## Finding a crystal with a given Young's modulus among crystals of space group I-4m2

Here we search for a Young's modulus of 101.93 GPa, within 5.00 GPa, among 11 crystals of space group I-4m2. Candidates are calculated one at a time with PET-OMat-S in UPET 0.3.1. The following table shows the mean nearest-neighbour distance for all candidates, known from earlier calculations.

\begin{tabular}{lr}
\hline
candidate & mean nearest-neighbour distance (Å) \\
\hline
Mg4CdO5 & 2.021 \\
Si2PbC3 & 1.974 \\
Ga2TlSb3 & 2.746 \\
Al5In2N7 & 1.953 \\
Si5Ge & 2.379 \\
Al2GaAs3 & 2.483 \\
Ga3As2P & 2.446 \\
Ga2BP3 & 2.212 \\
ZrPtRuSi2 & 2.496 \\
Ti4CS & 2.151 \\
MnCoSb & 2.518 \\
\hline
\end{tabular}

We pick candidates with one trend in mind. In earlier results for crystals of space group I-4m2, a larger mean nearest-neighbour distance mostly came with a lower Young's modulus.

Our first run is for Ga2BP3, which gives 156.98 GPa. That is too high, so the next candidate should have a larger mean nearest-neighbour distance: Ga3As2P, with 2.446 Å. It gives 100.27 GPa. That meets the target of 101.93 GPa within the tolerance, so this is the crystal we wanted.